Target: a minimum direct gap of 4.40 eV within 0.20 eV, among 10 crystals that contain silicon. Each candidate is calculated in turn with DD-r2SCANH in the unnamed plane-wave code. The structures used here are those relaxed with r2SCAN. The table gives the mean atomic mass, already known, for every candidate.

| candidate | structure | mean atomic mass (u) |
|---|---|---|
| MgSiO3 | Cmcm | 20 |
| Mg2SiGeO6 | C2/m | 25 |
| SiC | wurtzite | 20 |
| MgSiP2 | I-42d | 29 |
| Ba2SiGeO6 | Fm-3m | 47 |
| Hf3SiO8 | Immm | 58 |
| Sr2SiGeO6 | Fm-3m | 37 |
| Ca2SiGeO6 | Fm-3m | 28 |
| MgSiAsP | I2_12_12_1 | 40 |
| CdSiAsP | I2_12_12_1 | 62 |

In earlier results for crystals that contain silicon, the minimum direct gap is mostly smaller where the mean atomic mass is higher. Candidates are chosen accordingly. CdSiAsP comes first and gives 1.94 eV. Too low, hence a lower mean atomic mass. Ba2SiGeO6, at 47 u, gives 2.57 eV. Since the value is too low, the search moves to a lower mean atomic mass: Sr2SiGeO6 (37 u), giving 4.46 eV. With the result inside the tolerance of the target, this crystal is the one sought. The search took three runs.